Finding the pressure that gives Si3Ge (P2_1/m) the wanted lattice parameter c

This memo describes a search for the pressure at which Si3Ge (P2_1/m) has a lattice parameter c of 6.631 Å, within 0.006 Å. Each run is a calculation with Tersoff in LAMMPS. The available settings are limited to 0, 1.5, 3 and 4.5 GPa, and no runs are possible between or beyond them.

The search begins at 0 GPa. The result is 6.714 Å.

So far the result is too high. It is known that pressure usually shortens the lattice parameters, and this points to 1.5 GPa as the next setting. That run gives 6.679 Å.

A linear estimate from the last two runs puts the target at about 3.6 GPa. We run the nearest available setting, 3 GPa, and get 6.646 Å.

Going the same way, further than before, the run at 4.5 GPa gives 6.615 Å.

Between 3 GPa and 4.5 GPa, two adjacent settings, the result passes through 6.631 Å, yet neither setting lands within the tolerance. The closest result is 6.646 Å, from 3 GPa. A linear estimate places 6.631 Å at roughly 3.7 GPa.